## Tuning the strain along [001] under uniaxial stress to reach a chosen band gap for Ba2TaBiO6 (C2/m)

Using PBEsol in VASP 6.6.1, we searched for the strain along [001] under uniaxial stress at which the band gap of Ba2TaBiO6 (C2/m) equalled 2.27 eV within 0.01 eV. Runs could be carried out only at -0.75, 0, +0.75 and +1.5 %, so the search was restricted to these settings.

At 0 %, the first calculation gave 2.35 eV. Too high, but one run alone did not reveal which way to move. A run at +0.75 % followed and gave 2.30 eV. Drawing a straight line through the last two results, we estimated the target at about +1.20 %. We ran at +1.5 %, the nearest available setting, and obtained 2.26 eV. This fell within the tolerance, so the search was complete after three runs.